### Determination of the share of Ga replaced by In yielding a specified volume per atom for AlGa3Sb4 (Amm2)

The question is at which share of Ga replaced by In the volume per atom of AlGa3Sb4 (Amm2) comes to 30.7 Å³, within 0.2 Å³. It was answered by calculations with PET-MAD-S 1.6 using UPET. Results can be obtained at 0, 33.3, 50, 83.3 and 100 %, and at no other settings.

The first run, at 50 %, gave 31.3 Å³. The result exceeds the target. Since one run cannot indicate the direction, a further run was made at 100 %, which yielded 33.5 Å³.

By a linear estimate, the target is reached at about 36 %. The run at the nearest setting, 33.3 %, yielded 30.6 Å³. This result is within the tolerance, so the search was concluded.